Here the goal is a maximum zone-centre phonon frequency without LO shift of 310.92 cm⁻¹, to within 20.00 cm⁻¹, and the candidates are 14 crystals that contain titanium. Using HSE06 in the unnamed plane-wave code, we calculate them one at a time.

We can start from earlier results, which give the following values of volume per atom for the candidates.

```
candidate          volume per atom (Å³)
Hf2TiC3 (I4/mmm)                 11.737
TiAlAg2 (P4/mmm)                 16.811
Ti2GaC (R-3m)                    13.490
TiTa2N (P4/nmm)                  14.090
Ti2N (rutile)                    12.066
Ti2SiGeO8 (I-4m2)                 9.984
HfTiZn2O6 (R3)                   10.858
TiS (NiAs type)                  14.410
TiGe (NiAs type)                 17.701
TiSi (NiAs type)                 14.668
La2TiInO6 (R-3)                  13.179
TiSi2 (Cmcm)                     14.004
TiSn (NiAs type)                 21.997
Ti5Ni3 (P4/mmm)                  14.229
```

The choice is guided by a pattern seen earlier in crystals that contain titanium. Those whose volume per atom is larger mostly have a lower maximum zone-centre phonon frequency without LO shift.

1. First up is Ti2SiGeO8, and its maximum zone-centre phonon frequency without LO shift is 988.28 cm⁻¹.
2. That is too high, so the next pick has a larger volume per atom: TiGe, at 17.701 Å³. It gives 321.62 cm⁻¹.

With this result, the search is over: this is the crystal we wanted, found after two runs.